**Finding a crystal with a wanted basal-plane lattice thermal conductivity at 300 K among crystals that contain potassium**

Which of 13 crystals that contain potassium has a basal-plane lattice thermal conductivity at 300 K of 3.3 W/(m K), within 0.2 W/(m K)? We calculate the basal-plane lattice thermal conductivity at 300 K for one candidate at a time with PBEsol in VASP.

From earlier calculations, the candidates have these Debye temperatures:

| candidate | elastic Debye temperature (K) |
|---|---|
| KYTe2 (R-3m) | 202.00 |
| KLaS2 (R-3m) | 281.40 |
| KMgP (P4/nmm) | 361.22 |
| KScO2 (R-3m) | 602.93 |
| KMgSb (P4/nmm) | 226.31 |
| KZnAs (P6_3/mmc) | 283.79 |
| K2PtCl4 (P4/mmm) | 167.33 |
| KAlC2O6 (R-3) | 548.88 |
| K2HgO2 (I4/mmm) | 215.73 |
| KLiSe (P4/nmm) | 271.34 |
| KYS2 (R-3m) | 346.46 |
| KSnAs (P6_3mc) | 212.47 |
| KInTe2 (I4/mcm) | 155.78 |

Among crystals that contain potassium, those with a higher Debye temperature mostly have a higher basal-plane lattice thermal conductivity at 300 K, according to earlier results. The search follows this.

1. KMgSb is tried first. Its basal-plane lattice thermal conductivity at 300 K is 4.2 W/(m K).
2. The result exceeds the target, so a lower Debye temperature is needed. K2PtCl4 has 167.33 K and gives 0.6 W/(m K).
3. A linear estimate from the last two points gives a Debye temperature of about 211.56 K. Of those left, KSnAs comes nearest, with 212.47 K. It gives 3.2 W/(m K).

KSnAs meets the target with 3.2 W/(m K), after three runs.